Biaxial strain in the (100) plane needed for a target volume per atom of Ni5Pd2PtSi8 (Pm)

Which biaxial strain in the (100) plane brings the volume per atom of Ni5Pd2PtSi8 (Pm) to 12.840 Å³, within 0.030 Å³? Calculations with PBEsol, done in CP2K, settle this. Calculations can be done at -4.5, -3, -1.5 and 0 % and at no other setting.

At 0 %, the first run gives 13.041 Å³. The value is too high. We know that stretching a crystal usually gives it more volume. So we move to -3 %. The result is 12.648 Å³. The last two runs define a straight line. It meets the target near -1.5 %. The closest setting is -1.5 %, which gives 12.838 Å³. This lies within the tolerance. The search is complete after three runs.